Here we're looking for the pressure that gives LaAgSb2 (P4/nmm) a Young's modulus of 108 GPa, within 2 GPa. The calculations are done with PBEsol in VASP. Keep in mind that the choices are 0, 2, 4 and 8 GPa. We can't do a run at any other setting.

Starting at 2 GPa, we get 100 GPa. The value is below the target, but one run doesn't tell us which way to move. At 0 GPa we get 92 GPa. The linear estimate from the last two runs puts the target at about 4.0 GPa. At 4 GPa, the nearest option, we get 108 GPa. This result meets the target within the tolerance, and with three runs made, we're finished.